**Setting the strain normal to the plane of GaIn5Bi6 (P-4m2) by varying the biaxial strain in the (100) plane**

We search for the biaxial strain in the (100) plane that sets the strain normal to the plane of GaIn5Bi6 (P-4m2) to 0.923 % within 0.200 %. Each run uses PET-OMAD-S in UPET 0.3.1. Calculations are available only at -1.5, -0.75, +0.75 and +1.5 %.

We begin with +1.5 %, which gives -1.935 %. The current result is too low. It is known that a crystal that is stretched in a plane usually gets thinner across it. This points to +0.75 %, which yields -0.946 %. Fitting a straight line to the last two points gives roughly -0.67 %. The nearest setting we can use is -0.75 %. It returns 0.954 %. This is within the tolerance, so no further run is needed.

All runs are listed below in the order in which they were made.

| strain (%) | normal strain (%) |
|---|---|
| 1.5 | -1.935 |
| 0.75 | -0.946 |
| -0.75 | 0.954 |